We are looking among 11 crystals that contain molybdenum for one with a formation energy of -1.91 eV/atom, to within 0.02 eV/atom. Each candidate is calculated separately with r2SCAN+D3(BJ) in VASP. The following table collects the volume per atom of the candidates from earlier calculations.

| candidate | structure | volume per atom (Å³) |
|---|---|---|
| MoTeSe | P6_3mc | 22.756 |
| ReMoS4 | Cm | 17.731 |
| WMoTeS3 | Cm | 19.880 |
| ReWMo2S8 | Cm | 17.861 |
| NbW2MoSe8 | Pmm2 | 20.826 |
| W2MoS6 | Cm | 17.910 |
| WMo3Te7S | Pm | 24.835 |
| MoO2 | I4_1/amd | 12.877 |
| Mo2TeSe3 | Imm2 | 21.726 |
| TaMoSeS3 | P3m1 | 19.277 |
| TaMoSn2S8 | Pmm2 | 21.147 |

Earlier results for crystals that contain molybdenum show that those with a larger volume per atom mostly have a higher formation energy. We use this to guide the choice among the candidates.

1. First up is ReWMo2S8, with a result of -0.88 eV/atom.
2. To bring the value down we choose a smaller volume per atom: MoO2 has 12.877 Å³ and gives -1.92 eV/atom.

That is close enough to -1.91 eV/atom, and this crystal is the one we were after.